For NbW3SeS7 (P3m1), the strain along [1-100] under uniaxial stress is varied until the density is 7.22 g/cm³ within 0.01 g/cm³. Each run is a PBE+D3(BJ) calculation in GPAW. Runs are possible only at -1, 0, +1 and +2 %.

Run one is at 0 % and gives 7.31 g/cm³. Stretching a crystal usually lowers its density. With the current value too high, that points to +1 %, which gives 7.26 g/cm³. A linear estimate from the last two runs points to about +1.8 %. The closest available setting, +2 %, gives 7.22 g/cm³. The search ends with this run, as the result lies within the tolerance.